At which strain along [111] under uniaxial stress does the Fermi velocity of InTe (rock salt) reach 9.569 ×10⁵ m/s? We allow a tolerance of 0.010 ×10⁵ m/s and find the answer with r2SCAN calculations in GPAW. To answer this, we work with a short list of settings: -2.4, -1.2, 0, +1.2 and +2.4 %. No other settings can be used for the runs.

We begin at 0 %. This first run gives 9.631 ×10⁵ m/s. The result is higher than we want, but one run cannot tell us the direction to take. We therefore make a second run at −1.2 %, which gives 9.677 ×10⁵ m/s.

If we draw a straight line through the last two results, it meets the target at roughly +1.6 %. We take the closest available setting, +1.2 %, and get 9.570 ×10⁵ m/s. The result at +1.2 % is 9.570 ×10⁵ m/s, and this is close enough to 9.569 ×10⁵ m/s. In total we needed three runs.

To keep track of the steps, all runs are collected here in the order they were carried out.

\begin{tabular}{lr}
\hline
strain (\%) & mean Fermi velocity (×10⁵ m/s) \\
\hline
0 & 9.631 \\
-1.2 & 9.677 \\
1.2 & 9.570 \\
\hline
\end{tabular}